We ask what biaxial strain in the (001) plane brings the density of Sr2CuO3 (Immm) to 5.26 g/cm³, allowing a deviation of 0.01 g/cm³. The answer is sought through calculations with PET-OMat-S in UPET. The calculations, however, can be carried out only at the settings 0, +0.5, +1 and +1.5 %, and the answer must therefore be sought among these values.

The first run, at 0 %, gives 5.33 g/cm³. It is known that stretching a crystal usually lowers its density. With the current value too high, this fixes the side on which the search must continue, and the run with +1 % returned 5.26 g/cm³. That is close enough to 5.26 g/cm³, so no further run is needed.